# A set electron affinity sought among sheets that contain tellurium

Task: find which of 12 sheets that contain tellurium had an electron affinity of 4.7 eV, within 0.1 eV. The electron affinity was calculated with LDA in GPAW, one candidate at a time. Structures used here came from an earlier relaxation with r2SCAN+rVV10. For each candidate the band gap had been calculated before. The table gives these values.

```
candidate           form  band gap (eV)
GeSnSb4Te8      2 layers            0.4
Sb4Te3Se3       2 layers            0.2
SnTe            2 layers            0.5
WTe2            3 layers            1.0
WMoTe4          3 layers            1.0
Sn2TeSe     single layer            0.9
ScInTe3         2 layers            0.4
Ge2TeSe         2 layers            0.9
GeSnBi4Te8  single layer            0.7
SnBiSbTe4       2 layers            0.4
PbPTe3          2 layers            0.9
W2Te3S      single layer            1.1
```

Guide for the choice: in earlier results for sheets that contain tellurium, those with a larger band gap mostly had a smaller electron affinity.

The search began with PbPTe3. Result: 4.4 eV. To bring the value up toward the target, a smaller band gap was tried: GeSnBi4Te8, at 0.7 eV, which gave 4.3 eV. For GeSnBi4Te8, the result moved away from the target, against the expected trend. The band gap alone did not settle it. The search was continued. Result too low. Moved to a smaller band gap with GeSnSb4Te8 (0.4 eV): 4.3 eV. Below target, so the search went to Sb4Te3Se3, whose band gap of 0.2 eV is smaller. Result: 4.8 eV. Its result lay within the tolerance, so this was the crystal looked for. The search ended after four runs.